### SiGe7 (P-4m2): adjusting strain along [100] under uniaxial stress to obtain a required density

The density of SiGe7 (P-4m2) is to be brought to 4.968 g/cm³, within 0.004 g/cm³, by adjusting the strain along [100] under uniaxial stress. All runs use PBEsol in GPAW. Calculations are available only at the following settings: -1, 0, +1 and +2 %.

The run at +1 % returns 4.907 g/cm³. At this stage the result is too low. It is known that stretching a crystal usually lowers its density. The search therefore moves to −1 %, where the value is 4.965 g/cm³. The value is sufficiently close to the target of 4.968 g/cm³, and the search is complete after two runs.